## Determination of the strain along [0001] under uniaxial stress at which CuAuSn2 (P-3m1) attains a specified volume per atom

For CuAuSn2 (P-3m1), the strain along [0001] under uniaxial stress is to be found at which the volume per atom equals 20.276 Å³ within 0.020 Å³. Runs are made with PET-OMAD-S in UPET. The available settings are restricted to -3, -1.5, 0, +1.5 and +3 %.

The search is begun at -3 %, where 20.075 Å³ is found. The current value being too low, the next setting is taken on the side indicated by the fact that stretching a crystal usually gives it more volume. At -1.5 %, 20.186 Å³ is found. A straight line through the last two runs reaches the target at about -0.3 %. The nearest available setting, 0 %, gives 20.275 Å³. Agreement with the target within the tolerance is reached, and the search is closed, three runs having been made.

The following table lists every run mentioned in the preceding text, in the sequence in which the runs were made.

| strain (%) | volume per atom (Å³) |
|---|---|
| -3 | 20.075 |
| -1.5 | 20.186 |
| 0 | 20.275 |